**Finding the biaxial strain in the (010) plane that gives Al3Ga2InP6 (Pm) a chosen volume per atom**

We want to find the biaxial strain in the (010) plane at which Al3Ga2InP6 (Pm) has a volume per atom of 22.54 Å³, with a tolerance of 0.02 Å³. To do this, we run GFN1-xTB calculations in tblite 0.8.0 at several settings. Keep in mind that the search is limited to the settings 0, +0.5, +1 and +1.5 %, because runs can only be carried out at these.

We begin at 0 % and obtain 22.41 Å³.
The result so far is too low. Since stretching a crystal usually gives it more volume, the next setting should lie on the side that corrects this, so we ran +0.5 %, which gave 22.55 Å³.
The result at +0.5 %, 22.55 Å³, is within the tolerance, so we stop here.
If we interpolate between the runs, the setting for exactly 22.54 Å³ comes out at about +0.464 %.